# Tuning the density of Sc3AlInN5 (R3m) by biaxial strain in the (0001) plane

I sought the biaxial strain in the (0001) plane at which the density of Sc3AlInN5 (R3m) comes to 5.31 g/cm³ with a tolerance of 0.01 g/cm³, running LDA calculations in VASP at several settings. The available data are limited to the settings 0, +1.2, +2.4 and +3.6 %.

A first calculation at 0 % yields 5.40 g/cm³. It is known that stretching a crystal usually lowers its density. With the current value too high, this points me towards +2.4 %, where the result is 5.22 g/cm³.

Drawing a straight line through the two most recent points, I expect the target at about +1.2 %. The nearest setting I can use is +1.2 %, giving 5.31 g/cm³. This lies within the tolerance of the target, so I end the search here, after three runs.